# Which biaxial strain in the (110) plane gives AlAs (zinc blende) the right volume per atom

At which biaxial strain in the (110) plane does AlAs (zinc blende) reach a volume per atom of 22.4 Å³, within 0.1 Å³? We answer that by running r2SCAN calculations in VASP. Keep in mind that the choices are -2.4, -1.6, -0.8 and 0 %. We can't do a run at any other setting.

The first run, at 0 %, gives 22.9 Å³. We know that stretching a crystal usually gives it more volume. With the current value too high, the sensible next step is −0.8 %, and that gives 22.6 Å³.

A linear estimate based on the last two runs says about −1.33 %. The nearest setting we have is −1.6 %, giving 22.4 Å³. This is close enough to 22.4 Å³, within the tolerance, so the search is done after three runs.